Question: at which shear strain between [001] and [100] does the mean nearest-neighbour distance of CaCuO2 (P4/mmm) reach 2.0818 Å, within 0.0008 Å? Calculations with LAK in VASP answer it. Runs are possible only at the following settings: 0, +1.8, +3.6 and +5.4 %.

Starting at 0 %, the result is 2.0872 Å. With the first run at the edge of the range already too high, the remaining candidates all lie on one side. The next is +3.6 %, with 2.0762 Å. Drawing a straight line through the last two results puts the target near +1.8 %. The run at +1.8 %, the nearest setting, gives 2.0816 Å. The result is close enough to 2.0818 Å, and the search is complete after three runs.